Target: a volume per atom of 21.3 Å³ ± 0.1 Å³ for Zn3HgS4 (P3m1). Setting varied: biaxial strain in the (0001) plane. Method: CHGNet 0.3.0 in the chgnet package. Runs are available only at -2, -1, 0, +1 and +2 %.

We begin at 0 % and obtain 21.8 Å³.

Because stretching a crystal usually gives it more volume, a value that is too high calls for a move toward -2 %. That run gives 21.3 Å³.

The value falls inside the tolerance, and the search ends here.